Searching among crystals of three elements for a crystal with a chosen effective hole mass

Calculations at the SCAN level in VASP are used here to find, one by one, which of 11 crystals of three elements has an effective hole mass of 1.3 mₑ, within 0.1 mₑ. All structures come from an earlier relaxation with rev-vdW-DF2. From earlier calculations, band gap is already known for each candidate:

\begin{tabular}{lr}
\hline
candidate & band gap (eV) \\
\hline
ZnPtO2 (P4/nmm) & 1.13 \\
W3MoSe8 (Pmm2) & 1.06 \\
MgPbO2 (P4mm) & 1.92 \\
CdSn3O4 (P4mm) & 0.52 \\
GeSnSe2 (Pmc2\_1) & 0.81 \\
CdSnO2 (P4/nmm) & 1.13 \\
GeSnSe2 (P2\_1/m) & 0.66 \\
MgSn3O4 (P4mm) & 1.33 \\
WMoTe4 (P-6m2) & 0.80 \\
CrClO (P2/c) & 2.72 \\
MgSnS2 (P4mm) & 0.99 \\
\hline
\end{tabular}

In earlier results for crystals of three elements, band gap and effective hole mass mostly rise together: a larger band gap goes with a larger effective hole mass. This guides the choice.

A first calculation on WMoTe4 yields 0.5 mₑ. Too low. Next is MgPbO2, whose band gap of 1.92 eV is larger, with a result of 1.3 mₑ. Here the result is within the tolerance around the target 1.3 mₑ, so this is the crystal sought.